Finding the pressure that gives CoPd (R-3m) the wanted volume per atom

The question was at which pressure the volume per atom of CoPd (R-3m) reached 12.11 Å³, within 0.03 Å³. I answered it with calculations using PBEsol in VASP 6.6.1. The set of settings open to calculation was 0, 3, 6, 9 and 12 GPa, and nothing else.

At 0 GPa, the first result was 12.73 Å³. With the result too high, I used the fact that pressure lowers the volume per atom to pick the side of the next step. 3 GPa gave 12.56 Å³.

Drawing a straight line through the last two results put the target at roughly 10.9 GPa, so I ran the closest available setting, 12 GPa. It gave 12.12 Å³. That matched the target of 12.11 Å³ within the tolerance, so I stopped.